The question here is at which thickness of a film with (110) faces the band gap of ZnS (zinc blende) reaches 3.251 eV, within 0.003 eV. We answer it with LAK calculations in VASP. The structures used here come from an earlier relaxation with r2SCAN. The available settings are limited to 3.9, 7.7, 11.6 and 15.4 Å.

The first calculation is done at 7.7 Å. It comes out at 3.273 eV. Too high so far. To see which way the value moves, we make a second run at 11.6 Å, which gives 3.251 eV. The result falls within the tolerance, so the search is finished after two runs.